## Control of the mean nearest-neighbour distance of Ga2AsP (Cm) by the biaxial strain in the (001) plane

We ask at which biaxial strain in the (001) plane the mean nearest-neighbour distance of Ga2AsP (Cm) reaches 2.4757 Å within 0.0020 Å, and answer this with GFN1-xTB calculations in tblite. We compute this quantity only at 0, +1.5, +3 and +4.5 %.

A first calculation at 0 % gives 2.4533 Å. Because stretching a crystal usually moves its atoms apart and the present value is too low, we choose +1.5 % as the next setting. It gives 2.4640 Å. Drawing a straight line through the two latest results places the target at about +3.1 %. At the nearest setting, +3 %, we find 2.4726 Å. We continue in the same direction to +4.5 %, because the last step did not go far enough, and obtain 2.4805 Å. Between +3 % and +4.5 %, two adjacent settings, the result passes through the target of 2.4757 Å without either run landing within the tolerance. The better of the two is +3 %, at 2.4726 Å. A linear estimate puts the crossing at roughly +3.6 %.